## Matching a wanted lattice parameter a within a set of crystals of space group Fm-3m that contain fluorine

Using CHGNet 0.3.0 in the chgnet package, we calculate the lattice parameter a of 9 crystals of space group Fm-3m that contain fluorine one by one until a value of 8.88 Å, within 0.03 Å, turns up. The table below gives the known mean atomic mass of every candidate.

```
candidate  mean atomic mass (u)
K2FeAgF6                  35.59
Cs2AuPdF6                 68.32
Cs2AuPtF6                 77.19
Na2CoF6                   24.32
Cs2LiInF6                 50.16
Cs2RbInF6                 58.01
Cs2NaInF6                 51.76
Cs2KInF6                  53.37
K2NaInF6                  33.00
```

Among crystals of space group Fm-3m that contain fluorine, a higher mean atomic mass has mostly gone with a larger lattice parameter a in earlier results, and this guides which candidate we try. For Na2CoF6, the first crystal calculated, the lattice parameter a is 7.73 Å. The result is below the target, which points to a crystal with a higher mean atomic mass. For Cs2RbInF6, with a mean atomic mass of 58.01 u, the value obtained is 9.64 Å. Following a straight line through the last two points, we look for a mean atomic mass near 44.60 u. That leads to Cs2LiInF6 (50.16 u), with a result of 8.86 Å. The value is within the tolerance, so the search ends with this crystal after three runs.